At which strain along the line at right angles to a shortest lattice vector under uniaxial stress does the minimum direct gap of Pb2SeS (single layer) reach 1.527 eV, within 0.008 eV? We answer this with PBE calculations in the unnamed plane-wave code. We can only run the calculations at -2, -1, 0, +1 and +2 %.

We start at 0 %. The result is 1.441 eV. The value is too low, but the direction is not yet known. A second run at +1 % gives 1.481 eV. A linear estimate from the last two runs points to about +2.1 %. We run the nearest setting, +2 %, and get 1.522 eV. The value is close enough. The search ends after three runs.